**A search among films with (11-20) faces for a crystal with a given ionisation energy**

The question is which of 10 films with (11-20) faces has an ionisation energy of 6.1 eV, within 0.1 eV. We calculate the ionisation energy for one candidate at a time, with PBE+D3(BJ) in GPAW. All structures come from a preceding relaxation carried out with PBE.

The following table gives, for each candidate, the band gap as found in earlier calculations.

| candidate | crystal structure | film | band gap (eV) |
|---|---|---|---|
| GaBAs2(11-20) | R3m | 3.7 Å | 1.4 |
| AlInP2(11-20) | R3m | 4.0 Å | 2.1 |
| MgZnSe2(11-20) | P3m1 | 6.2 Å | 2.5 |
| In2SbAs(11-20) | R3m | 9.1 Å | 0.7 |
| SiPb(11-20) | wurtzite | 4.4 Å | 0.5 |
| In3SbAsP(11-20) | P3m1 | 8.9 Å | 0.8 |
| Be3Se2S(11-20) | – | 11 Å, S at the surface | 3.1 |
| Sr2AgAuBi2(11-20) | P-6m2 | 9.8 Å | 0.3 |
| Li4IN(11-20) | R-3m | 5.8 Å | 1.7 |
| Ga2InSb2P(11-20) | P3m1 | 6.5 Å | 0.5 |

For films with (11-20) faces, earlier results indicate that the ionisation energy is mostly higher when the band gap is larger. The next candidate is chosen with this in mind.

1. We start with Ga2InSb2P(11-20) and obtain an ionisation energy of 4.8 eV.
2. The value falls short of the target. A candidate with a larger band gap is Li4IN(11-20) (1.7 eV), and its result is 3.3 eV.
3. Li4IN(11-20) does not follow the rule of thumb: its result lies further from the target. This shows that the band gap is not all that matters. The search continues. Since we are below the target, we move to a larger band gap. Be3Se2S(11-20), at 3.1 eV, gives 6.0 eV.

This value matches the target of 6.1 eV, so the crystal is the one sought, and we stop here.